Our task is to find the biaxial strain in the (010) plane for which the density of NiPdGe2 (Pmn2_1) comes to 8.572 g/cm³, allowing a deviation of 0.009 g/cm³. The calculations are done with optB86b-vdW in VASP. Only a fixed set of settings is available for the runs, namely -2.4, -1.6, -0.8 and 0 %.

To start, we try 0 %, which gives 8.544 g/cm³. The result so far is too low. Since stretching a crystal usually lowers its density, the next setting should lie on the side that corrects this, so we ran -1.6 %, which gave 8.634 g/cm³. A straight line through the last two runs reaches the target at about -0.50 %. The nearest available setting is -0.8 %, which gives 8.591 g/cm³. Neither -0.8 % nor 0 % gives a result within the tolerance, although the target of 8.572 g/cm³ lies between them and they are neighbours among the available settings. We therefore take -0.8 % as the closest, with 8.591 g/cm³. If the result changed linearly between the two, the target would be reached at about -0.48 %.